# Crystals that contain lithium: locating a crystal by its Fermi velocity

Target: Fermi velocity equal to 8.212 ×10⁵ m/s within 0.200 ×10⁵ m/s, among 12 crystals that contain lithium. Method MS2, code GPAW, one candidate per run. The mean atomic mass of each candidate is already known:

```
candidate    structure  mean atomic mass (u)
LiGa2Pd        Heusler                    63
Li2GaAu          F-43m                    70
LiO        zinc blende                    11
Li2GaIr          F-43m                    69
Li3Hg            Fm-3m                    55
LiCu2Ge        Heusler                    52
LiCd2Ge          F-43m                    76
Li2GaPd          F-43m                    48
LiAu         CsCl type                   102
LiHg         CsCl type                   104
Li3Au            Fm-3m                    54
LiPb         CsCl type                   107
```

Among crystals that contain lithium, a higher mean atomic mass has mostly gone with a higher Fermi velocity in earlier results, so the search uses that.

1. The first run, for Li3Au, gives 7.289 ×10⁵ m/s.
2. That is below target. Next is LiGa2Pd, with a higher mean atomic mass of 63 u. Result: 11.103 ×10⁵ m/s.
3. A linear estimate through the last two runs gives about 56 u in mean atomic mass. The closest candidate not yet run is Li3Hg, at 55 u. It gives 8.172 ×10⁵ m/s.

That is close enough to 8.212 ×10⁵ m/s to be within the tolerance, so this crystal is the one sought.